Runs with PBEsol in FLEUR MaX-R8.1 are used to find the biaxial strain in the (10-10) plane at which GaN (wurtzite) reaches a minimum direct gap of 1.40 eV. A deviation of up to 0.03 eV is accepted. Atomic positions and cells were relaxed beforehand with r2SCAN. Calculations are available only at 0, +1, +2 and +3 %.

A first calculation at 0 % yields 1.89 eV. A value that is too high came from the first run. That run used a setting at the end of the range. The remaining candidates all lie on one side. +1 % comes next. The result is 1.73 eV.

A linear estimate from the last two runs puts the target near +3.1 %. The closest setting that can be used is +3 %. The run there gives 1.39 eV. The result matches the target of 1.40 eV within the tolerance. No further run is needed.